For K (bcc), the question is which share of K replaced by Na gives a density of 1.068 g/cm³, within 0.007 g/cm³. Calculations with PBEsol, run in VASP 6.6.1, are used to answer it. Calculations are available only at the following settings: 0, 25, 50, 75 and 100 %.

A first calculation at 75 % yields 1.037 g/cm³.
This is too low, and with only one run it is not yet clear which way to go. A second run is therefore made at 50 %, giving 0.993 g/cm³.
Drawing a straight line through the last two points gives about 93 % for the target. The nearest setting we can use is 100 %. It gives 1.065 g/cm³.
Since this lies within the tolerance, the search is finished.

The complete set of runs described here is given in the table that follows, in chronological order.

```
share replaced (%)  density (g/cm³)
75                            1.037
50                            0.993
100                           1.065
```